This experiment determines, with rigid-ion Morse in LAMMPS, the pressure at which GeO2 (rutile) has a mean nearest-neighbour distance within 0.0009 Å of 1.8910 Å. Only the settings 0, 1.5, 3 and 6 GPa are available for the calculations.

The first run is made at 0 GPa and gives 1.8961 Å.

At this stage the result is too high, and pressure usually brings the atoms closer together. Setting 1.5 GPa is therefore run next. It gives 1.8913 Å. The result agrees with the target of 1.8910 Å to within the tolerance, so the search is complete after two runs.